Among 9 crystals of space group P-3m1, I looked for one with a minimum direct gap of 3.19 eV, within 0.04 eV, calculating one at a time with B3LYP in VASP. Before these calculations, I relaxed the structures with PBE. Here are the known values of the mean atomic mass for all the candidates.

```
candidate  mean atomic mass (u)
Sc2InN3                    41.1
Sc2GaInO6                  37.0
ScInCu2O4                  43.9
InAgBr2                    95.6
Sc2AlN3                    26.5
ScAlCu2O4                  32.9
AlGaCu2O4                  36.0
Sc2GaN3                    33.6
AlInCu2O4                  41.6
```

Among crystals of space group P-3m1, a higher mean atomic mass has mostly gone with a smaller minimum direct gap in earlier results. That steered which candidate I picked next.

Starting with Sc2GaInO6, I got a minimum direct gap of 3.83 eV.

That is too high, so the next candidate needed a higher mean atomic mass: AlInCu2O4, with 41.6 u. It gave 3.53 eV.

The last two results, joined by a straight line, point to a mean atomic mass of about 46.8 u. Among those left, ScInCu2O4 is closest with 43.9 u. Its result was 3.20 eV.

Since this is within the tolerance, this crystal is the answer, found after three runs.